**Cu (hcp): adjusting pressure to reach a set density**

Runs with PET-OMAD-S in UPET 0.3.1 search for the pressure that brings the density of Cu (hcp) to 9.491 g/cm³, within 0.030 g/cm³. At 0, 3, 6 and 9 GPa a run is possible, and at no other setting.

Run one: 0 GPa, giving 9.309 g/cm³.
The value so far is too low. Since pressure raises the density, the next setting is 3 GPa. It gives 9.487 g/cm³.
This lies within the tolerance. Done in two runs.